For MgZnIN (R3m), the pressure is varied until the lattice parameter a is 3.3383 Å within 0.0070 Å. All runs use PBE+D3(BJ) in VASP. Calculations can be run at 0, 4, 8, 12 and 16 GPa only.

The first run, at 0 GPa, gives 3.4791 Å.
The current value is too high. It is known that pressure usually shortens the lattice parameters. The next setting is therefore 8 GPa, giving 3.3997 Å.
A straight line through the last two runs reaches the target at about 14.2 GPa. The nearest available setting, 16 GPa, gives 3.3408 Å.
This meets the target within the tolerance. The search ends after three runs.